A search was made among 8 crystals that contain scandium for a shortest interatomic distance of 2.05 Å, within 0.03 Å, with each candidate calculated in turn using PBEsol in the unnamed code. The table below gives the known mean atomic mass of each candidate.

| candidate | structure | mean atomic mass (u) |
|---|---|---|
| ScAs | rock salt | 59.94 |
| ScAlCO | P6_3mc | 24.99 |
| Rb2ScAgCl6 | Fm-3m | 53.65 |
| ScIr | CsCl type | 118.59 |
| ScFe2 | cubic Laves | 52.22 |
| ScOF | P2_1/c | 26.65 |
| ScAl3C3 | P6_3/mmc | 23.13 |
| ScAs | zinc blende | 59.94 |

Earlier work on crystals that contain scandium had shown a general tendency for a higher mean atomic mass to accompany a larger shortest interatomic distance, and the search followed this tendency.

ScFe2 was calculated first, and its shortest interatomic distance was found to be 2.42 Å. As the value exceeded the target, the next candidate was ScAl3C3, whose mean atomic mass was lower at 23.13 u. The result was 1.93 Å. By a linear estimate from the two latest results, the target corresponds to a mean atomic mass of about 30.25 u. The closest remaining candidate, ScOF at 26.65 u, yielded 2.06 Å. The crystal was therefore the one sought, and the search concluded.